Which of the crystals of space group I-42d has the wanted volume per atom

Calculations in the chgnet package with CHGNet 0.3.0 give the volume per atom of one candidate at a time. The search covers 10 crystals of space group I-42d. The target is 21.7 Å³, within 0.2 Å³. Each candidate comes with a known mean atomic mass:

| candidate | mean atomic mass (u) |
|---|---|
| InCuSe2 | 84 |
| ZnSiP2 | 39 |
| ZnGeAs2 | 72 |
| AlAgS2 | 50 |
| CuInS2 | 61 |
| AlAgTe2 | 98 |
| MgSiN2 | 20 |
| ZnSnP2 | 62 |
| InAgS2 | 72 |
| ZnGeP2 | 50 |

Among crystals of space group I-42d, a higher mean atomic mass mostly goes with a larger volume per atom. Earlier results show this. We use it to pick the next candidate.

Candidate one is AlAgTe2. Its calculated volume per atom is 31.2 Å³. That is too high. So a crystal with a lower mean atomic mass comes next: CuInS2, whose mean atomic mass is 61 u. It gives 21.7 Å³. It meets the tolerance. This crystal is the answer, found after two runs.